Using GPAW with PBEsol, a series of runs for Sc2InBiN4 (P4/mmm) was made to locate the biaxial strain in the (001) plane that gives an in-plane stress of 3.850 GPa to within 0.700 GPa. Only the settings -2, -1, +1 and +2 % were accessible in the calculations.

The search begins at +2 %, where the result is 6.143 GPa. Because more stretching needs more tensile stress, a result that is too high points to +1 % as the next setting. That run gives 3.362 GPa.

The result meets the target of 3.850 GPa within the tolerance, which ends the search. To obtain 3.850 GPa exactly, interpolation between the runs suggests a setting of about +1.18 %.